This entry looks for the biaxial strain in the (0001) plane at which GaIn3O6 (R3) has a density of 6.83 g/cm³, within 0.01 g/cm³. The runs use PBE in VASP. The choice of setting is limited to -2.4, -1.6, -0.8 and 0 %.

The first calculation is done at −0.8 %. It gives 6.90 g/cm³.

A value that is too high calls for a change of setting. It is known that stretching a crystal usually lowers its density. This points to 0 %. With 0 %, the value is 6.83 g/cm³. This is within the tolerance of the target. The search ends.